The task was to find the biaxial strain in the (110) plane that brought the mean nearest-neighbour distance of ZrHfSi2O8 (I-4m2) to 1.7006 Å, within 0.0009 Å. Calculations were done with PBEsol in VASP 6.6.1. The available runs covered -4.5, -3, -1.5 and 0 % and no other settings.

The search began at 0 %, with a result of 1.7130 Å.
So far the value had been too high. As stretching a crystal usually moves its atoms apart, the search continued at -1.5 %, where the result was 1.7070 Å.
Following a straight line through the previous two runs to about -3.1 %, we ran at the nearest setting, -3 %, and obtained 1.7011 Å.
It was within the tolerance, so the search stopped there.